## Which of the crystals that contain indium has the wanted band gap

Using PBE+D3 in SIESTA, I went through 10 crystals that contain indium one at a time to find one with a band gap of 0.58 eV, allowing 0.07 eV. The geometries came from an earlier relaxation with PBEsol. Each candidate's mean atomic mass was known in advance and is given here.

\begin{tabular}{lr}
\hline
candidate & mean atomic mass (u) \\
\hline
AlGaInSb3 (P3m1) & 96.1 \\
Ga2InSb2P (Imm2) & 88.1 \\
Al3In2P5 (Imm2) & 46.5 \\
GaIn5Sb6 (Pm) & 114.5 \\
AlGaIn2P4 (I-4) & 56.3 \\
Al2Ga2InP5 (Imm2) & 46.3 \\
AlIn2SbAs2 (Imm2) & 88.0 \\
In5SbAs4 (I-4m2) & 99.6 \\
Al2GaInO6 (R3) & 33.5 \\
Al3In2As4P (Imm2) & 64.1 \\
\hline
\end{tabular}

Earlier results for crystals that contain indium showed that those with a higher mean atomic mass mostly had a smaller band gap, so I used that to guide the choice. The first candidate was In5SbAs4, and its band gap came out as 0.00 eV. Too low, so I moved to a lower mean atomic mass and tried Ga2InSb2P, whose mean atomic mass is 88.1 u. The result was 0.00 eV. Since the value was too low, I went for Al3In2As4P, with a lower mean atomic mass of 64.1 u. It came out at 0.98 eV. Since the value was too high, I went for AlIn2SbAs2, with a higher mean atomic mass of 88.0 u. It came out at 0.14 eV. After four runs, I stopped the search with nothing found. The target was 0.58 eV. The results and the search rule put the wanted mean atomic mass between 64.1 u and 88.0 u, and no candidate left untried had a mean atomic mass there. The nearest we got was Al3In2As4P, with 0.98 eV.